Which of these 10 crystals that contain aluminium comes to a band gap of 1.40 eV, within 0.10 eV? Each is calculated in turn with r2SCAN using VASP.

Earlier calculations give the mean nearest-neighbour distance of each candidate:

| candidate | structure | mean nearest-neighbour distance (Å) |
|---|---|---|
| LiAlAg2 | Heusler | 2.7181 |
| LiAlSe2 | R3m | 2.3575 |
| ZnAl | Fd-3m | 2.7381 |
| LiAlSi | half-Heusler | 2.5591 |
| Al2Ni | CdI2 type | 2.4564 |
| LaAl2Ge2 | P-3m1 | 2.6718 |
| AlGaTeS2 | P4_3 | 2.3399 |
| AlGa5SbAs5 | P2 | 2.4733 |
| Rb2NaAlF6 | Fm-3m | 2.0938 |
| AlNiCu2 | Heusler | 2.4772 |

Among crystals that contain aluminium, a larger mean nearest-neighbour distance has mostly gone with a smaller band gap in earlier results, and the search uses this.

1. Starting with AlGa5SbAs5, we obtain a band gap of 0.83 eV.
2. Since the value falls short of the target, Al2Ni follows, with a smaller mean nearest-neighbour distance of 2.4564 Å. It yields 0.00 eV.
3. The result for Al2Ni moved away from the target, against the rule of thumb. So the mean nearest-neighbour distance is not all that counts, and the search continues. Since the value falls short of the target, LiAlSe2 follows, with a smaller mean nearest-neighbour distance of 2.3575 Å. It yields 1.34 eV.

With a value this close to the target of 1.40 eV, this crystal is the answer, found after three runs.